At what pressure does the lattice parameter a of ZnS (P6_3mc) come to 3.791 Å, within 0.004 Å? This is answered by calculations with MACE-MPA-0, carried out in MACE. Calculations exist at 0, 1.5, 3 and 4.5 GPa. Settings in between were not run.

Starting at 0 GPa, the calculation gives 3.852 Å.

We know that pressure usually shortens the lattice parameters. With the value so far too high, the next run is placed at 3 GPa. It gives 3.802 Å.

Moving further in the same direction, the run at 4.5 GPa gives 3.781 Å.

No setting meets the tolerance. The target of 3.791 Å lies between the results for 3 GPa and 4.5 GPa, which are neighbouring settings, but neither result is close enough. The closest is 4.5 GPa, with 3.781 Å. A straight line between the two results reaches 3.791 Å at about 3.8 GPa.

The following table gives each of these runs in turn, in the same order as they were carried out.

| pressure (GPa) | a (Å) |
|---|---|
| 0 | 3.852 |
| 3 | 3.802 |
| 4.5 | 3.781 |